Which biaxial strain in the (110) plane gives RbAlO2 (Fd-3m) a band gap of 3.221 eV, within 0.020 eV? Runs with PBE in GPAW settle the question. Calculations are available only at the following settings: -1.5, 0, +1.5 and +3 %.

Starting at 0 %, the value comes out as 3.374 eV. Since the value is too high and its trend unknown, a second run is made at +1.5 %. It yields 3.218 eV. The result meets the target of 3.221 eV within the tolerance, so no further run is needed. The search took two runs.